This search asks which of 12 crystals that contain cadmium reaches a formation energy of −1.141 eV/atom, within 0.030 eV/atom. We use PBE+D3(BJ) in CP2K 2026.2 and calculate one candidate at a time.

Earlier calculations already give the mean nearest-neighbour distance of each candidate, as listed in the following table.

| candidate | structure | mean nearest-neighbour distance (Å) |
|---|---|---|
| Cd6Te3SeS2 | P31m | 2.64 |
| ZnCd2SeS2 | P3m1 | 2.46 |
| Cd6Te3Se2S | Cm | 2.67 |
| MgZnCd2Sn4O12 | R3 | 2.09 |
| MgZn2Cd2S5 | R3m | 2.41 |
| Cd3TeSeS | Cm | 2.63 |
| Zn3CdTe2Se2 | Cmm2 | 2.55 |
| CdGeCl6 | R3 | 2.38 |
| HgCdTe2 | P-6m2 | 2.85 |
| Cd6Te4SeS | P3 | 2.68 |
| CdSnO2 | I4mm | 2.21 |
| Cd2TeSe | P-4m2 | 2.72 |

Among crystals that contain cadmium, earlier results show that the formation energy is mostly higher when the mean nearest-neighbour distance is larger. This guided which candidate we tried. First we calculate Cd6Te3Se2S, which gives −0.458 eV/atom. That is too high. The next candidate should have a smaller mean nearest-neighbour distance, so we choose CdSnO2, with 2.21 Å, and obtain −1.130 eV/atom. This crystal fulfils the target of −1.141 eV/atom. It is the one we were looking for, found after two runs.